At which biaxial strain in the (111) plane does the volume per atom of SiC (zinc blende) reach 9.99 Å³, within 0.06 Å³? Calculations with PBE in GPAW 26.7.0 answer this. Only the values -3, -1.5, 0, +1.5 and +3 % can be sampled in the calculations.

At 0 %, the first run gives 10.55 Å³. The value so far is too high. We know that stretching a crystal usually gives it more volume. The next run therefore used -1.5 %. It gave 10.27 Å³.

From a straight line through the last two points, the target lies at about -3.0 %. The run at -3 % gives 9.99 Å³. This is within the tolerance of the target. The search ends here.